To find a crystal among 10 crystals of two elements with a volume per atom of 21.3 Å³ (within 0.5 Å³), I calculated candidates one at a time using PBEsol+D3(BJ) in VASP.

Already known for every crystal is the mean atomic mass, given in the table below.

| candidate | mean atomic mass (u) |
|---|---|
| In2Sb (P6_3/mmc) | 117.1 |
| MgB2 (cubic Laves) | 15.3 |
| TiPd (CsCl type) | 77.1 |
| Sn3Se (Cu3Au type) | 108.8 |
| TiAl (CsCl type) | 37.4 |
| SnS2 (P6_3mc) | 60.9 |
| GaSb (zinc blende) | 95.7 |
| MgSe (zinc blende) | 51.6 |
| CdSe (rock salt) | 95.7 |
| InTe (rock salt) | 121.2 |

Going by earlier results for crystals of two elements, those with a higher mean atomic mass mostly have a larger volume per atom. This guides which one to try.

The first candidate is Sn3Se, and its volume per atom comes out as 24.1 Å³.

Too high. Moving to a lower mean atomic mass, the next candidate is GaSb at 95.7 u, giving 27.6 Å³.

Here GaSb breaks the rule of thumb, moving away from the target, so more than mean atomic mass matters. With the last result too high, SnS2 follows (mean atomic mass 60.9 u, which is lower), and it gives 21.2 Å³.

Close enough: this is the crystal that was wanted.